### Finding the share of Cd replaced by Zn for a target mean nearest-neighbour distance in CdCuAg (Imma)

This search concerns CdCuAg (Imma) and its mean nearest-neighbour distance. The target is 2.6493 Å, with a tolerance of 0.0070 Å. The setting to vary is the share of Cd replaced by Zn, and the runs use PBEsol in GPAW. The available settings are limited to 0, 25, 50, 75 and 100 %.

The first setting tried is 25 %. The calculation gives 2.6296 Å.

This value is too low. One run does not show which way to go. A second run is therefore made at 0 %. It gives 2.6648 Å.

The search ends without a match. The target 2.6493 Å falls between the results of the neighbouring settings 0 % and 25 %. Neither lies within the tolerance. The best of the two is 0 %, at 2.6648 Å. Interpolating linearly, the target would be reached near 11 %.